# Which biaxial strain in the (001) plane gives Si3Sn (Fmm2) the wanted volume per atom

This search looks for the biaxial strain in the (001) plane at which the volume per atom of Si3Sn (Fmm2) comes to 25.33 Å³, within 0.02 Å³, using GFN1-xTB in tblite. The available runs cover -0.5, 0, +0.5 and +1 % and no other settings.

We start at 0 % and obtain 25.45 Å³. The value so far is too high. Since stretching a crystal usually gives it more volume, the search moves to -0.5 %, which gives 25.33 Å³. This lies within the tolerance of the target, so the search ends here.